In this part I wanted to find out at which pressure the band gap of SiO2 (P3_221) reaches 6.56 eV, within 0.05 eV. To answer this I ran calculations with PBEsol in the unnamed plane-wave code. Runs were possible only at -2, -1, 0, 0.9, 2.1, 4.5, 9, 22.5 and 30 GPa, so I had to choose from these values.

For a starting point I chose 0 GPa. This gave 5.72 eV. With the value too low and only one point so far, I needed a second run to see the trend. At 9 GPa I got 6.23 eV. That step was in the right direction, though not large enough, so I kept going to 22.5 GPa. There I got 6.57 eV. That is close enough to the target of 6.56 eV, and the search ended after three runs.